This search determines the thickness of a film with (10-10) faces that gives NbMo2 (P-3m1) a work function of 4.202 eV within 0.010 eV. Each run is an r2SCAN calculation in VASP. The available settings are limited to 3.9, 7.7, 11.6 and 15.5 Å.

A first run at 11.6 Å yields 3.963 eV.

Since the result is too low and the direction of change is unknown from one point, a run at 3.9 Å is added. It yields 4.209 eV. The value falls inside the tolerance, which ends the search.